Choosing strain along [100] under uniaxial stress to set the density of LuScTa2O8 (Cm)

Question: what strain along [100] under uniaxial stress gives LuScTa2O8 (Cm) a density of 6.89 g/cm³, within 0.01 g/cm³? The runs below use r2SCAN as implemented in VASP. Available settings: -3, -2, -1 and 0 %. Calculations at other settings are not possible.

At 0 %, the result is 6.86 g/cm³. Result so far: too low. It is known that stretching a crystal usually lowers its density, which points to -2 %. That run gives 6.92 g/cm³. A linear estimate from the two latest runs gives about -1.0 %. The closest setting I can use is -1 %. It gives 6.89 g/cm³. The value is close enough to 6.89 g/cm³, so I end the search after three runs.